Question: at which pressure does the density of BN (P6_3/mmc) reach 2.584 g/cm³, within 0.020 g/cm³? We answer this with GFN1-xTB calculations in tblite. Only the settings 0, 1, 2 and 4 GPa are available for runs.

The search begins at 2 GPa, with a result of 2.476 g/cm³. So far the result is too low. From physics, pressure raises the density. The next setting is chosen on the side this points to. 4 GPa gives 2.596 g/cm³. This matches 2.584 g/cm³ within the tolerance. No further runs are needed.